Among 16 crystals of four elements, we look for one with a volume per atom of 24.9 Å³ within 0.5 Å³. r2SCAN+D3(BJ) calculations in VASP handle one candidate after the other.

Below, we list the mean atomic mass that is already known for each candidate.

```
candidate    structure  mean atomic mass (u)
NbWMo2S8          Pmm2                  60.4
WMo3Te7S            Pm                 116.4
Ta2ReSe4S2        P3m1                 103.1
InSbTe2Se          R3m                 114.2
BiSb3Te4Se2         Pm                 124.3
AlGa2InAs4         R3m                  72.6
Si2Sb2Te3S3         P1                  77.9
TiSn2Se2S4        P3m1                  63.5
NaAgICl         P4/mmm                  73.3
GaIn3Se3S           Cm                  85.4
TaReW2S8          P2/m                  82.6
Bi2BrClO2         P4mm                  94.2
Hf3Te2Se3S          Cm                 117.7
Ta2ReMoS8           Cm                  75.0
Ga8Te4Se3S        P3m1                  83.6
CsPbBrCl2       P4/mmm                  98.2
```

Earlier results for crystals of four elements show that those with a higher mean atomic mass mostly have a larger volume per atom. This guides the choice among the candidates. For TiSn2Se2S4, the first candidate, the calculation yields 22.8 Å³. The result falls short of the target. We pick AlGa2InAs4, with a higher mean atomic mass of 72.6 u, and obtain 23.8 Å³. From a straight line through the last two points, the target lies at a mean atomic mass near 82.6 u. The nearest remaining crystal, TaReW2S8 at 82.6 u, returns 18.2 Å³. Against the rule of thumb, TaReW2S8 lands further from the target. The mean atomic mass alone does not decide the outcome. To raise the value, the next candidate is Ta2ReSe4S2, with a higher mean atomic mass of 103.1 u. It gives 21.4 Å³. That is too low, so the next candidate has a higher mean atomic mass: WMo3Te7S, at 116.4 u. It gives 24.8 Å³. This is the crystal the search looks for, so the search stops.